Using LDA (VWN) in FLEUR, we calculate the band gap of 11 crystals of space group I-42d one by one until one reaches 1.077 eV within 0.050 eV. Before these calculations, we relax the crystal structures with r2SCAN. The following table lists the mean atomic mass, known beforehand for every candidate.

```
candidate  mean atomic mass (u)
CdSiP2                    50.61
In2SnTe                  118.99
SiPbP2                    74.31
CuSbN2                    53.33
AlAuS2                    72.02
MgSiAs2                   50.56
Lu2SnTe                  149.06
CdGeAs2                   83.72
CuPN2                     30.63
CdSnAs2                   95.24
ZnGeP2                    49.99
```

Earlier results for crystals of space group I-42d show that those with a higher mean atomic mass mostly have a smaller band gap. This guides the choice of candidates.

For Lu2SnTe, the first candidate, we obtain a band gap of 0.277 eV. The result falls short of the target. We therefore pick CdSnAs2, whose mean atomic mass is lower at 95.24 u, and obtain 0.000 eV. The result for CdSnAs2 moves away from the target, against the rule of thumb, so the mean atomic mass is not all that counts. The search goes on. Since the value lies below the target, we choose a lower mean atomic mass and calculate CuPN2 (30.63 u), which gives 1.850 eV. A linear estimate from the last two results suggests a mean atomic mass of about 57.63 u. Among those left, CuSbN2 is nearest, at 53.33 u. Its result is 0.000 eV. A linear estimate from the last two results suggests a mean atomic mass of about 40.11 u. Among those left, ZnGeP2 is closest with 49.99 u. Its result is 1.088 eV. This crystal meets 1.077 eV, and the search concludes.